# Searching point defects in crystals that contain tin for a target maximum gap near the Fermi level

Using VASP with rev-vdW-DF2, we go through 11 point defects in crystals that contain tin, one at a time, to find a maximum gap near the Fermi level of 0.53 eV within 0.01 eV.

Here is the change in volume per atom of each candidate, as found in earlier calculations.

```
candidate   crystal structure                      defect  change in volume (%)
Ge4SnTe4S                 R3m  Se-doped, cell of 30 atoms                  −1.0
SnBiSbTe4                 R3m   P-doped, cell of 28 atoms                  −2.9
Ge2Sn2Se3S                 Pm                    16.7% As                  −1.4
SnS                      Pnma                    12.5% In                  −1.3
Sn2SeS3                    Cm                    16.7% Cl                   2.5
Ge3SnTeSe3                 Pm                    8.33% Sb                   0.0
SnSe                     Pnma                    6.25% Al                  −1.1
Ge2SnTe2Se               P3m1  As-doped, cell of 24 atoms                  −1.5
PtSnS4                   P3m1  Se-doped, cell of 24 atoms                   1.1
GeSnS2                 Pmn2_1  Cl-doped, cell of 32 atoms                  −0.6
SnCl2                    Pnma                      25% Bi                   4.6
```

We let earlier results for point defects in crystals that contain tin guide the choice. In those, the ones with a larger change in volume per atom mostly have a larger maximum gap near the Fermi level.

1. We start with SnCl2 with 25% Bi, whose maximum gap near the Fermi level comes out as 1.97 eV.
2. Too high. We move to As-doped Ge2SnTe2Se, whose change in volume per atom is smaller at −1.5 %, and get 0.27 eV.
3. The last two results, joined by a straight line, call for a change in volume per atom of about −0.6 %. We take Cl-doped GeSnS2, the nearest remaining match at −0.6 %, and get 0.52 eV.

That lies close enough to 0.53 eV, so this is the crystal the search was meant to find.